## Matching a desired band gap within a set of crystals that contain aluminium

Here we search 15 crystals that contain aluminium for one with a band gap of 2.79 eV, accepting a deviation of 0.10 eV. The calculations, made one candidate at a time, use PBE in VASP. The crystal structures used here had previously been relaxed with r2SCAN. To guide the search we use the mean atomic mass, which is known for each candidate and shown in the following table.

```
candidate     structure  mean atomic mass (u)
SrAl2SnO6         I-42m                 35.63
Ba10Al10InBi       Pmm2                 89.41
Zr3Al3C5       P6_3/mmc                 37.70
Ti3Al8W            Amm2                 45.27
AlIn5As5N            Pm                 82.47
AlGaIn2As4        P-4m2                 78.25
AlGaIn2S6            P1                 51.87
Al4As2PN            I-4                 37.84
Al2O3            Pna2_1                 20.39
AlRu3              Immm                 82.55
AlB2N3            I-4m2                 15.10
AlB2P3            I-4m2                 23.59
GaAlN2            P-4m2                 31.18
Sc4AlGaN6          C2/m                 30.05
NaMgAlS3           C2/c                 28.41
```

For crystals that contain aluminium, earlier results suggest a simple rule: where the mean atomic mass is higher, the band gap is mostly smaller. We let this rule guide the search.

The first candidate is SrAl2SnO6, with a calculated band gap of 0.98 eV.

This is too low, so we next choose a crystal with a lower mean atomic mass: AlB2N3, whose mean atomic mass is 15.10 u. It gives 3.26 eV.

A straight line through the last two results places the target at a mean atomic mass of about 19.33 u. Of the remaining candidates, Al2O3 comes nearest, with 20.39 u, and it gives 5.14 eV.

This is a step in the wrong direction, although the rule of thumb suggested otherwise. The mean atomic mass is clearly not all that counts, as the case of Al2O3 shows. Since the value is too high, the next candidate should have a higher mean atomic mass. We take GaAlN2 (31.18 u) and find 2.77 eV.

This crystal therefore meets the target of 2.79 eV, and the search is complete. It took four runs.